For MnCoNiW (Fmmm), we look for the biaxial strain in the (001) plane that brings the volume per atom to 11.745 Å³, within 0.020 Å³. The runs are done with r2SCAN in the unnamed plane-wave code. Runs can only be done at -1.5, -0.75, 0, +0.75 and +1.5 %. Nothing in between is available.

We start at 0 % and obtain 11.613 Å³. The value so far is too low. Since stretching a crystal usually gives it more volume, the next run moves to +1.5 %, which gives 11.865 Å³. A straight line through the last two runs reaches the target at about +0.79 %. The nearest available setting is +0.75 %, which gives 11.738 Å³. The target of 11.745 Å³ is met within the tolerance, and the search finishes after three runs.